Finding the pressure that gives AlIn5P6 (P-4m2) the mean nearest-neighbour distance we want

We run VASP with PBEsol on AlIn5P6 (P-4m2) and change the pressure until the mean nearest-neighbour distance lands on 2.4416 Å, within 0.0030 Å. Here the calculations cover 0, 1.5, 3 and 6 GPa and no other settings.

Our first try is at 0 GPa, and it comes out at 2.5035 Å. Right now we are too high. Here the physics helps: pressure usually brings the atoms closer together. That points us to 3 GPa, which gives 2.4707 Å. We take a linear estimate through the last two runs: about 5.7 GPa. The nearest available setting, 6 GPa, gives 2.4429 Å. We now hit 2.4416 Å within the tolerance, which finishes the search after three runs.